This entry follows a search among 12 crystals of space group Pm-3m that contain tellurium for a density of 5.6 g/cm³, to within 0.2 g/cm³. Each candidate was calculated in turn with PBE in the unnamed code. The candidates are listed below together with their mean atomic mass, which was already available.

```json
[
  {"candidate": "As5Te3", "mean atomic mass (u)": 94.68},
  {"candidate": "Mg5Te3", "mean atomic mass (u)": 63.04},
  {"candidate": "Cd2Te3", "mean atomic mass (u)": 121.52},
  {"candidate": "Li3TeH", "mean atomic mass (u)": 29.89},
  {"candidate": "Pb4Te3Se", "mean atomic mass (u)": 161.32},
  {"candidate": "Mg3Cd2Te3", "mean atomic mass (u)": 85.07},
  {"candidate": "Ru3TeC", "mean atomic mass (u)": 88.56},
  {"candidate": "Bi2Te3", "mean atomic mass (u)": 160.15},
  {"candidate": "CdTe4", "mean atomic mass (u)": 124.56},
  {"candidate": "Na3TeH", "mean atomic mass (u)": 39.52},
  {"candidate": "Al3TeO4", "mean atomic mass (u)": 34.07},
  {"candidate": "Ba4Te3", "mean atomic mass (u)": 133.16}
]
```

Among crystals of space group Pm-3m that contain tellurium, a higher mean atomic mass has mostly gone with a higher density in earlier results, and the search uses this.

1. A first calculation for Pb4Te3Se yields a density of 7.8 g/cm³.
2. Too high, so we looked for a lower mean atomic mass. The choice is Cd2Te3, whose mean atomic mass is 121.52 u, and the result is 5.6 g/cm³.

The search is finished: this is the crystal that was sought, found after two runs.